# Tuning Sb4Te3Se3 (P2/m) to a target mean nearest-neighbour distance by way of the biaxial strain in the (001) plane

Goal: find the biaxial strain in the (001) plane at which the mean nearest-neighbour distance of Sb4Te3Se3 (P2/m) reaches 2.9087 Å, within 0.0010 Å. Calculations with PET-OMat-S+D3(BJ) in UPET answer this. Runs are possible only at -1, 0, +1 and +2 %.

First run at 0 % gives 2.8904 Å. Next run: +2 %, chosen because the value is too low and stretching a crystal usually moves its atoms apart. It gives 2.9082 Å. With 2.9082 Å at +2 %, the search ends after two runs.